### Dependence of the mean nearest-neighbour distance of ZnO (wurtzite) on pressure

The pressure at which the mean nearest-neighbour distance of ZnO (wurtzite) reaches 1.923 Å, within 0.001 Å, is sought by calculations with LDA in GPAW 26.7.0. Runs are possible only at the following settings: 0, 2, 4, 6 and 8 GPa.

The first run, at 0 GPa, gives 1.938 Å. The value obtained so far is too high. Since pressure usually brings the atoms closer together, 2 GPa was run next, and 1.930 Å was obtained.

A straight-line estimate through the last two points gives about 3.7 GPa. The nearest available setting is 4 GPa, and it yields 1.923 Å. The target of 1.923 Å is thereby met within the tolerance. No further runs are needed.